Target band gap for GaAlN2 (P4/mmm): scan of thickness of a film with (110) faces

The band gap of GaAlN2 (P4/mmm) is to reach 1.126 eV within 0.020 eV. The thickness of a film with (110) faces needed is found by calculations with PBEsol in the unnamed code. Only the settings 4.1, 8.3, 12.4 and 16.6 Å are available for runs.

The first run, at 12.4 Å, gives 0.882 eV. Too low, direction unknown from one run. Second run at 8.3 Å gives 0.980 eV.

Moving further the same way, to 4.1 Å, gives 1.129 eV. The search is complete after three runs, as this result lies within tolerance.

The table lists every run in the order performed.

<table>
<tr><th>thickness (Å)</th><th>band gap (eV)</th></tr>
<tr><td>12.4</td><td>0.882</td></tr>
<tr><td>8.3</td><td>0.980</td></tr>
<tr><td>4.1</td><td>1.129</td></tr>
</table>